Search over biaxial strain in the (0001) plane for the target in-plane stress of MgZnO2 (R-3m)

At which biaxial strain in the (0001) plane does the in-plane stress of MgZnO2 (R-3m) reach 7.875 GPa, within 0.900 GPa? We answer this with rigid-ion Morse calculations in LAMMPS. We can run calculations only at -2.4, -1.2, +1.2 and +2.4 %.

The first run, at −1.2 %, gives −4.674 GPa. The value so far is too low. Since more stretching needs more tensile stress, the search moves to +1.2 %, which gives 4.213 GPa. A straight line through the two latest results meets the target near +2.2 %, so the next run uses +2.4 % and returns 8.000 GPa. This lies within the tolerance of the target, so the search ends here.